Finding the share of Ti replaced by Hf that sets the formation energy of Ti3Co3SiGe2 (P-6)

For Ti3Co3SiGe2 (P-6), the formation energy should be −0.7324 eV/atom, within 0.0007 eV/atom. Which share of Ti replaced by Hf gives this? PBEsol calculations in the unnamed code are used to find out. The available settings are 0, 33.3, 66.7 and 100 %, and no others.

At 100 %, the first run gives −0.7470 eV/atom. Run one used an end setting and came out too low. That leaves settings on one side only. Next is 66.7 %, which gives −0.7428 eV/atom. This moved toward the target, but not far enough. The next run is at 33.3 %. It gives −0.7359 eV/atom. The value moved toward the target but did not reach it. A run further on, at 0 %, gives −0.7321 eV/atom. That is close enough. The search took four runs.